# Matching the lattice parameter c of Sc2AlN3 (P2/m) to a target value through the share of N replaced by C

Calculations with PBE in VASP are used to find the share of N replaced by C at which Sc2AlN3 (P2/m) has a lattice parameter c of 7.680 Å, to within 0.004 Å. Calculations are available for 0, 4.17, 8.33 and 16.67 % only.

The search is started at 8.33 %, which gives 7.633 Å. This is too low, and the direction of the required change is not known from one run, so a second run is made at 4.17 %. It gives 7.608 Å.

Linear estimation from the last two results gives about 16.2 %. At 16.67 %, the nearest setting available, 7.678 Å is obtained. The target is thus met within the tolerance after three runs.